The question is which pressure gives Al6CuPt (P4/mmm) a lattice parameter a of 3.902 Å, within 0.006 Å. It was answered by calculations with PBEsol in VASP 6.6.1. Bear in mind that we can only look at 0, 3, 6 and 12 GPa, since those are the settings for which runs can be done here.

At 0 GPa, the starting point, the result is 3.962 Å.

The value so far is too high. Since pressure usually shortens the lattice parameters, the next setting to try is 6 GPa, which gives 3.898 Å.

That meets the target within the tolerance, which ends the search after two runs.

To hit 3.902 Å exactly, interpolation between the runs suggests a setting of about 5.62 GPa.